**Finding a target density among crystals of space group P3_121**

I am searching 16 crystals of space group P3_121 for a density of 1.607 g/cm³, within 0.400 g/cm³, calculating one candidate at a time with r2SCAN in the unnamed code. The table below gives the mean atomic mass of each candidate, which I already had.

```
candidate  mean atomic mass (u)
SiO2                       20.0
Te                        127.6
Bi                        209.0
GeO2                       34.9
Ag                        107.9
Al                         27.0
Mg                         24.3
Co                         58.9
Br                         79.9
Ru                        101.1
Zr                         91.2
W                         183.8
S                          32.1
Y                          88.9
Pd                        106.4
Ti                         47.9
```

From what I have seen before for crystals of space group P3_121, the mean atomic mass and the density tend to rise together. I pick candidates on that basis. The first candidate is Zr, and its density comes out as 6.558 g/cm³. That is too high, so next is a crystal with a lower mean atomic mass: S, at 32.1 u. It gives 1.943 g/cm³. Good enough: this crystal meets the target, and it took two runs.